A search through films that contain lanthanum for a wanted value of density of states near the Fermi level

Calculations with PBE in Quantum ESPRESSO 7.5, one candidate at a time, are used to find which of 12 films that contain lanthanum has a density of states near the Fermi level of 2.061 states/eV per atom, within 0.040 states/eV per atom.

Earlier calculations give the mean nearest-neighbour distance of each candidate, listed in the table below.

```
candidate	crystal structure	film	mean nearest-neighbour distance (Å)
CaLaSi2(001)	–	8 Å, La at the surface	2.757
SrLaBi(100)	I4/mmm	4.9 Å	3.371
LaAu2Si2(100)	I4/mmm	8.8 Å	2.630
LaCu2Ge2(100)	I4/mmm	8.5 Å	2.583
LaNiSi(110)	I4_1md	4.4 Å	2.420
LaPtGe(110)	I4_1md	7.6 Å	2.677
La3In(111)	–	9 Å, In at the surface	3.443
BaLaBi(010)	Imm2	7.8 Å	3.484
LaCoSi(100)	P4/nmm	10.1 Å	2.478
Ca3La2Si10(11-20)	–	10 Å, La at the surface	2.622
La9InSn2(111)	–	9 Å, Sn at the surface	3.432
La2AlPtSi2(100)	Imm2	6.4 Å	2.699
```

We can be guided by a trend seen before in films that contain lanthanum: those with a larger mean nearest-neighbour distance mostly have a higher density of states near the Fermi level. The first candidate is LaNiSi(110), and its density of states near the Fermi level comes out as 0.872 states/eV per atom. Too low. We therefore choose SrLaBi(100), whose mean nearest-neighbour distance is larger (3.371 Å), and find 2.054 states/eV per atom. We have found the crystal we were looking for, which ends the search.